# Looking through crystals with the rock-salt structure for the right static permittivity

Goal: find a crystal among 10 crystals with the rock-salt structure with a static permittivity of 13.7 ± 0.4. Each candidate gets its own r2SCAN+D3(BJ)-ATM run in the unnamed plane-wave code. For each candidate, the minimum direct gap from earlier calculations is as follows.

<table>
<tr><th>candidate</th><th>minimum direct gap (eV)</th></tr>
<tr><td>CaO</td><td>4.57</td></tr>
<tr><td>MgSe</td><td>3.55</td></tr>
<tr><td>MgS</td><td>4.77</td></tr>
<tr><td>CaSe</td><td>3.44</td></tr>
<tr><td>NaF</td><td>7.37</td></tr>
<tr><td>MgO</td><td>5.79</td></tr>
<tr><td>NaI</td><td>4.53</td></tr>
<tr><td>SrO</td><td>3.87</td></tr>
<tr><td>NaCl</td><td>6.06</td></tr>
<tr><td>NaBr</td><td>5.06</td></tr>
</table>

For crystals with the rock-salt structure, previous results show the static permittivity is mostly lower where the minimum direct gap is larger. We use this to pick the next candidate.

I started with NaBr, which gives a static permittivity of 5.8.

Too low. Going to a smaller minimum direct gap, I picked MgSe (3.55 eV), which gives 16.0.

A straight line through the last two results puts the target at a minimum direct gap of about 3.89 eV. Among the remaining candidates, SrO comes nearest, at 3.87 eV. It gives 16.5.

Against the rule of thumb, SrO moved away from the target. Minimum direct gap is a guide, not the whole story. With the result too high, we turn to CaO, which has a larger minimum direct gap (4.57 eV). Result: 13.7.

That is the one. Finished after four runs.